The question: at which shear strain between [0001] and [1-100] does the band gap of SiC (P3m1) reach 2.67 eV, within 0.01 eV? We answer it with HSE06@PBE calculations in GPAW. The atomic positions and cells were first relaxed with PBEsol. Only 0, +1.12, +2.25 and +3.38 % can be used as settings.

The search begins at +2.25 %, where the value is 2.55 eV. The result lies below the target. To see which way to move, we run at +3.38 %. The value there is 2.47 eV.

That step went the wrong way. A run on the other side, at +1.12 %, gives 2.61 eV. Draw a straight line through the last two points. It hits the target near +0.2 %. The next run is at 0 % and gives 2.67 eV. The result lies within the tolerance, so the search is over.